## Matching a set volume per atom within crystals of space group R-3

Question: which of 15 crystals of space group R-3 has a volume per atom of 12.78 Å³, within 0.40 Å³? We calculate the volume per atom with PBE+U in VASP, one candidate at a time.

The mean atomic mass is known for all candidates. Here it is:

```
candidate    mean atomic mass (u)
Ca6Cr3RhO12                 31.43
NaCa3V4O12                  26.95
Gd6AuPd7                   134.67
Gd3Au5Ru                   173.07
MnAg3F6                     49.25
Sr2MnB6O12                  23.19
KCoAsO4                     33.85
Sr2GdIrO6                   62.07
MnAg8O6                     67.59
Na2MnNiF6                   27.36
KMn2As2O8                   32.83
La2NiGeO6                   50.51
V3Mn4PbO12                  38.59
NaNiAsO4                    31.51
NaMn3O6F                    27.53
```

In earlier results for crystals of space group R-3, mean atomic mass and volume per atom mostly rise together: a higher mean atomic mass, a larger volume per atom. That tells us where to look. The first crystal calculated is KCoAsO4. Result: 15.63 Å³. Too high. So next a crystal with a lower mean atomic mass: Sr2MnB6O12, whose mean atomic mass is 23.19 u. It gives 11.53 Å³. A linear estimate puts the required mean atomic mass at about 26.44 u. Among the remaining crystals NaCa3V4O12, at 26.95 u, is nearest. Its result is 11.18 Å³. The result for NaCa3V4O12 moved away from the target, against the rule of thumb. So the mean atomic mass is not all that counts. The search goes on. Since that is too low, we pick a crystal with a higher mean atomic mass, namely KMn2As2O8 at 32.83 u. It gives 15.75 Å³. Above target. Next is Na2MnNiF6, with a lower mean atomic mass of 27.36 u. Result: 12.87 Å³. With 12.87 Å³, Na2MnNiF6 is within the tolerance. Done after five runs.